Si4GeC3 (Amm2): which strain along [010] under uniaxial stress gives a volume per atom of 12.654 Å³, to within 0.008 Å³? Calculations with r2SCAN in VASP 6.6.1 should answer this. The available settings are 0, +0.8, +1.6 and +2.4 %. No runs are possible between or beyond them.

The first calculation, at 0 %, comes out at 12.605 Å³. As the value is too low and stretching a crystal usually gives it more volume, the search moves to +0.8 %. This gives 12.659 Å³. That meets the target of 12.654 Å³ within tolerance. No further runs needed.